This report tracks a search among 9 crystals that contain cadmium for a Grüneisen parameter of 1.96 within 0.05, using PET-OMAD-S in UPET, one candidate per run.

Earlier calculations give the following shear modulus for the candidates:

```
candidate,structure,shear modulus (GPa)
BaCd2P2,P-3m1,32.12
MgCd2Te2Se,P3m1,13.13
K4CdAs2,R-3m,7.18
CaCdF4,P4/mmm,33.99
Sc2ZnCd,Heusler,33.35
CdSO4,Cmcm,27.33
MgCdSe2,R-3m,33.54
BeCd2Se3,I-4m2,20.87
Cd3SnS4,P4/mmm,31.38
```

Earlier results for crystals that contain cadmium show that those with a higher shear modulus mostly have a larger Grüneisen parameter. This guides the choice.

We start with BeCd2Se3. Its Grüneisen parameter comes out as 0.62. The result is below the target, so the next candidate has a higher shear modulus. CaCdF4, at 33.99 GPa, gives 1.93. This is the crystal that was looked for, and the search ends.